We ask at which biaxial strain in the (0001) plane the band gap of AlSb (wurtzite) reaches 1.62 eV, within 0.03 eV, and answer this with calculations using GLLB-SC in GPAW 26.7.0. Before these calculations, the crystal structures had been relaxed with PBEsol. Runs are available at -4.5, -3, -1.5 and 0 % and at no other settings.

We begin at 0 % and obtain 1.92 eV. With the first run at the edge of the range and its value too high, every remaining candidate lies on one side. The search turns to −1.5 % and obtains 1.83 eV.

The linear estimate from the last two runs points to about −5.0 %. We run the nearest available setting, −4.5 %, and obtain 1.34 eV. The two most recent runs define a straight line that meets the target at about −2.8 %. The run at −3 %, the nearest available setting, gives 1.61 eV. With this result inside the tolerance, the search concludes.